Among 10 crystals of space group Pmn2_1 that contain silicon, the crystal with a mean nearest-neighbour distance of 2.42 Å, within 0.02 Å, was searched for by calculating candidates individually with r2SCAN in the unnamed plane-wave code.

The mean atomic mass of every candidate is known in advance and is given in the following table.

```
candidate	mean atomic mass (u)
TiNiSi2	40.7
NiPtSi2	77.5
ZrNiSi2	51.5
ZnSiP2	38.9
Si2SnC	46.7
SiCN2	17.0
CdCu2SiS4	49.5
NiPtSiGe	88.6
SiGe2Sn	73.0
AgIrSi2	89.1
```

For crystals of space group Pmn2_1 that contain silicon, previous calculations indicate that those with a higher mean atomic mass mostly also have a larger mean nearest-neighbour distance, and the next candidate was chosen on this basis.

The initial candidate was Si2SnC, whose mean nearest-neighbour distance came out at 2.07 Å. With the result below the target, the search moved to NiPtSi2, whose mean atomic mass is higher at 77.5 u, and obtained 2.35 Å. Joining the last two results by a straight line gives a mean atomic mass of approximately 85.2 u for the target. The candidate nearest to this, NiPtSiGe (88.6 u), returned 2.37 Å. Since the value was too low, AgIrSi2 was calculated next, its mean atomic mass of 89.1 u being higher. The result was 2.41 Å. This crystal thus satisfies the target of 2.42 Å and concludes the search.